This search goes through 15 crystals that contain gallium to find a longitudinal speed of sound of 6.3 km/s, within 0.2 km/s. We calculate the longitudinal speed of sound with PET-OMat-S in UPET for one crystal at a time. Each candidate comes with a known mean atomic mass, as listed below:

```
candidate           mean atomic mass (u)
La2AlGaO6 (P4/mmm)                 47.05
GaIn2N3 (I4/mmm)                   56.90
Sc4GaInN6 (Pmmn)                   37.37
AlGaSe3 (C2/m)                     66.72
Al2Ga2InSb5 (Cm)                   91.70
GaCoAgAu (P4mm)                   108.37
Mn4Ga5Ni (P4/mmm)                  62.71
SrLiGaP2 (I-4m2)                   45.25
MgGa2Se4 (I-42m)                   68.52
CsRb2Ga9 (I-4m2)                   77.61
Cr4GaTlC2 (P-6m2)                  63.26
ScAl2GaN4 (R-3m)                   28.08
Ga2InN3 (Imm2)                     49.38
AlGa6InSb8 (F-43m)                 95.89
Sc3AlGa2N6 (Cm)                    32.11
```

The choice follows a trend from earlier results for crystals that contain gallium: those with a higher mean atomic mass mostly have a lower longitudinal speed of sound. The first candidate, MgGa2Se4, gives 3.7 km/s. Since the value is too low, we choose Sc3AlGa2N6, with a lower mean atomic mass of 32.11 u. The calculation gives 6.9 km/s. A linear estimate gives a mean atomic mass of about 38.94 u. Sc4GaInN6 comes nearest among the remaining candidates, with 37.37 u, and its result is 7.9 km/s. The value for Sc4GaInN6 moves the wrong way. Clearly the mean atomic mass is not all that counts. Since the value is too high, we choose GaIn2N3, with a higher mean atomic mass of 56.90 u. The calculation gives 6.2 km/s. This crystal is therefore the one the search looks for.